# A crystal of specified surface energy from films with (11-20) faces

The 11 films with (11-20) faces are searched for a surface energy of 0.63 J/m², within 0.07 J/m², by calculating one candidate at a time with MACE-MPA-0 in MACE. Values of mean nearest-neighbour distance for the candidates, taken from earlier calculations:

```
candidate         crystal structure    film  mean nearest-neighbour distance (Å)
MnAlPt(11-20)              P6_3/mmc   4.3 Å                                 2.62
GaIn2As2P(11-20)               P3m1   4.2 Å                                 2.49
TiWN2(11-20)                  P-6m2   4.3 Å                                 2.01
Al2PN(11-20)                    R3m   8.7 Å                                 1.99
ZrTiVN3(11-20)                 P3m1   6.1 Å                                 2.01
NaBiS2(11-20)                  R-3m   6.0 Å                                 2.81
TaNbC2(11-20)                 P-6m2   7.6 Å                                 2.17
Ti2BrN(11-20)                 P-6m2   9.3 Å                                 2.20
WSiN2(11-20)                   P3m1   8.7 Å                                 1.83
WN(11-20)                   WC type  14.4 Å                                 2.13
GaInSb2(11-20)                  R3m   6.7 Å                                 2.71
```

The choice is guided by earlier results for films with (11-20) faces: where the mean nearest-neighbour distance is larger, the surface energy is mostly lower.

1. The search starts with ZrTiVN3(11-20), whose surface energy comes out as 2.00 J/m².
2. Too high. Next is MnAlPt(11-20), whose mean nearest-neighbour distance is larger at 2.62 Å, giving 1.46 J/m².
3. Since the value is too high, the search moves to a larger mean nearest-neighbour distance: NaBiS2(11-20) (2.81 Å), giving 0.58 J/m².

The value falls inside the tolerance, so the search stops with this crystal.